For TaInSe2S2 (Pm), the biaxial strain in the (100) plane is varied until the density is within 0.008 g/cm³ of 6.009 g/cm³. All runs use PBE+D3(BJ) in VASP. The permitted settings are -0.5, 0, +0.5 and +1 %. No other values can be requested.

Starting value: 6.116 g/cm³ at 0 %. +0.5 % is chosen next. The value so far is too high, and stretching a crystal usually lowers its density. The run with +0.5 % gives 6.062 g/cm³. Fitting a straight line to the last two results puts the target near +0.99 %. The run at +1 %, the closest available setting, gives 6.011 g/cm³. This value meets the target within the tolerance, and the search is finished after three runs.